Sought is a crystal among 10 selenium-doped crystals that contain bromine whose substitution energy is 1.04 eV (within 0.08 eV). Candidates are calculated one after the other with PBE+D3(BJ), using VASP 6.6.1. Values of distance to the site's neighbours, known for each candidate from previous calculations, are summarised in the following table.

| candidate | crystal structure | defect | mean distance to neighbours (Å) |
|---|---|---|---|
| BiSBr | Pnma | Se-doped, cell of 24 atoms | 2.80 |
| MgBr2 | CdI2 type | Se-doped, −0.5% biaxial strain in the (0001) plane, cell of 27 atoms | 2.61 |
| Ti2BrN2Cl | R3m | Se-doped, cell of 24 atoms | 2.81 |
| LuScBr2O2 | P4mm | Se-doped, cell of 24 atoms | 3.03 |
| CdHgI2Br2 | P-4m2 | Se-doped, cell of 24 atoms | 2.61 |
| Ru2I3Br3 | Amm2 | Se-doped, cell of 32 atoms | 2.35 |
| MgCdI2Br2 | Pmm2 | Se-doped, cell of 24 atoms | 2.60 |
| CuIBr | P-4m2 | Se-doped, cell of 24 atoms | 2.30 |
| CdHgBr4 | P-4m2 | Se-doped, +0.75% biaxial strain in the (001) plane, cell of 24 atoms | 2.56 |
| AuBr | P4_2/ncm | Se-doped, +1.2% biaxial strain in the (001) plane, cell of 32 atoms | 2.40 |

Earlier results for selenium-doped crystals that contain bromine show that those with a larger distance to the site's neighbours mostly have a higher substitution energy. This was used to guide the choice of candidates.

1. First, Se-doped LuScBr2O2 is tried, giving 2.60 eV.
2. Too high a value is found, so the search moves to a smaller distance to the site's neighbours. For Se-doped MgBr2, with 2.61 Å, 2.80 eV is obtained.
3. Against the rule of thumb, Se-doped MgBr2 led further from the target, which shows that more than the distance to the site's neighbours matters. The search is continued nonetheless. Since the value is too high, a smaller distance to the site's neighbours is looked for. Se-doped Ru2I3Br3 (2.35 Å) is chosen and gives 0.51 eV.
4. Following a straight line through the last two results, a distance to the site's neighbours of about 2.41 Å should fit. Se-doped AuBr, with 2.40 Å, is the nearest remaining and gives 1.07 eV.

This crystal matches the target of 1.04 eV within the tolerance and is taken as the result of the search.